For HfNi6Si3Ge3 (P-6m2) I wanted the biaxial strain in the (0001) plane at which the density reaches 8.45 g/cm³, within 0.01 g/cm³. I searched for it with PBEsol calculations in GPAW 26.7.0. The available settings are -2.25, -1.5, -0.75 and 0 %. No runs are possible between or beyond these values.

The first run, at -2.25 %, gave 8.73 g/cm³. The value so far is too high. Since stretching a crystal usually lowers its density, I moved to -1.5 %, which gave 8.64 g/cm³. A straight line through the last two runs reaches the target at about +0.08 %. The nearest setting available is 0 %, and it gave 8.45 g/cm³. Since this lies within the tolerance, no further runs were needed. The search took three runs in total.